Finding the pressure at which CsRbSn2Cl6 (P4/mmm) reaches the wanted lattice parameter a

The question here is at which pressure the lattice parameter a of CsRbSn2Cl6 (P4/mmm) reaches 5.3980 Å, within 0.0100 Å. I answered it with SevenNet-0+D3(BJ) calculations in SevenNet. I should say that runs are possible at 0, 1, 2, 3 and 4 GPa and at nothing in between.

At 0 GPa, the first calculation gave 5.5369 Å.
Up to now the value is too high. It is known that pressure usually shortens the lattice parameters. Following that, the search moves on to 1 GPa, where the result is 5.4634 Å.
A straight line through the last two runs reaches the target at about 1.9 GPa. The nearest setting available is 2 GPa, which gave 5.3996 Å.
This result is close enough to 5.3980 Å, so no further runs are needed. The search took three runs in total.